### ZnS (zinc blende): choice of share of Zn replaced by Be for a target maximum zone-centre vibration frequency

PBEsol calculations in VASP are used to find the share of Zn replaced by Be that gives ZnS (zinc blende) a maximum zone-centre vibration frequency of 320.2 cm⁻¹. A result within 20.0 cm⁻¹ counts as a match. Only 0, 25, 50, 75 and 100 % can be used as settings.

The first run, at 25 %, gives 506.9 cm⁻¹. The value lies above the target. A second point is needed. At 75 %, the result is 601.4 cm⁻¹.

The value moved away from the target. The search turns to 0 %, on the other side. The result is 323.3 cm⁻¹. This lies close enough to the target of 320.2 cm⁻¹. The search stops after three runs.

The complete set of runs is tabulated here in sequence.

| share replaced (%) | max. vibration at Γ (cm⁻¹) |
|---|---|
| 25 | 506.9 |
| 75 | 601.4 |
| 0 | 323.3 |